**Screening crystals that contain lead for a given mean nearest-neighbour distance**

This section searches 9 crystals that contain lead for a mean nearest-neighbour distance of 3.01 Å, with a tolerance of 0.04 Å. The mean nearest-neighbour distance of each candidate is computed in turn with GPAW 26.7.0 at the PBEsol level. The mean atomic mass of each candidate is already known and is listed below.

```
candidate    structure  mean atomic mass (u)
Li2Pb5          P4/mbm                   150
MgPb              Pmma                   116
LiPb              Amm2                   107
ZrTi2PbO6       P4/mmm                    49
GePbB2O6           R-3                    40
CaZrTiPbO6          Pm                    48
Cd4Pb2Se3S3       P3m1                   100
Cs2CdPbBr6       Fm-3m                   106
BaZr2PbO6       P4/mmm                    62
```

Earlier results for crystals that contain lead show that those with a higher mean atomic mass mostly have a larger mean nearest-neighbour distance. This was used to guide the choice. For the first candidate, CaZrTiPbO6, the result is 2.01 Å. Because the result is too low, MgPb is calculated next, as its mean atomic mass of 116 u is higher. It gives 3.20 Å. A straight line through the last two results puts the target at a mean atomic mass of about 105 u. Of the crystals left, Cs2CdPbBr6 comes nearest, at 106 u, and gives 3.01 Å. This crystal is therefore the one that was looked for.